Identifying, among crystals that contain tin, a crystal with a given minimum direct gap

To find which of 10 crystals that contain tin reaches a minimum direct gap of 3.191 eV to within 0.100 eV, candidates were calculated in turn using r2SCAN as implemented in the unnamed code. Earlier calculations give the mean nearest-neighbour distance for each candidate, as shown below.

```json
[
  {"candidate": "Si7Sn", "structure": "Pmm2", "mean nearest-neighbour distance (Å)": 2.3828},
  {"candidate": "Si7Sn", "structure": "Amm2", "mean nearest-neighbour distance (Å)": 2.3828},
  {"candidate": "HfSnS4", "structure": "Cm", "mean nearest-neighbour distance (Å)": 2.4509},
  {"candidate": "HfSn3O8", "structure": "Immm", "mean nearest-neighbour distance (Å)": 2.0639},
  {"candidate": "ZrSnO3", "structure": "R3m", "mean nearest-neighbour distance (Å)": 2.0610},
  {"candidate": "Si5Sn", "structure": "P3m1", "mean nearest-neighbour distance (Å)": 2.3882},
  {"candidate": "SiSnPb2P4", "structure": "I-4", "mean nearest-neighbour distance (Å)": 2.4550},
  {"candidate": "SrSnO3", "structure": "Cmcm", "mean nearest-neighbour distance (Å)": 2.1687},
  {"candidate": "MgSn2Pb3Te6", "structure": "C2/m", "mean nearest-neighbour distance (Å)": 3.1250},
  {"candidate": "Hf2SiSnO8", "structure": "I-4m2", "mean nearest-neighbour distance (Å)": 1.8337}
]
```

Earlier results for crystals that contain tin show that those with a larger mean nearest-neighbour distance mostly have a smaller minimum direct gap, and this trend guided the choice.

The first candidate is Hf2SiSnO8, whose minimum direct gap comes out as 4.196 eV.

The value being too high, the search turns to HfSn3O8, which has a larger mean nearest-neighbour distance (2.0639 Å). Its calculated value is 2.486 eV.

The straight line connecting the two most recent results reaches the target at a mean nearest-neighbour distance of about 1.9690 Å, so ZrSnO3, with 2.0610 Å, is calculated next. It gives 3.202 eV.

Its result meets the target of 3.191 eV within the tolerance, which identifies it as the crystal sought.